The question is this. At what biaxial strain in the (0001) plane does the volume per atom of MnFe2 (CdI2 type) reach 11.511 Å³, within 0.020 Å³? We answer it with PBE calculations in GPAW. Runs are only possible at -1.5, -0.75, 0, +0.75 and +1.5 %.

We start at 0 %. The result is 11.277 Å³.

So far the value is too low. Since stretching a crystal usually gives it more volume, the search moves to +1.5 %. The result is 11.521 Å³.

That lies within the tolerance. The search is complete after two runs.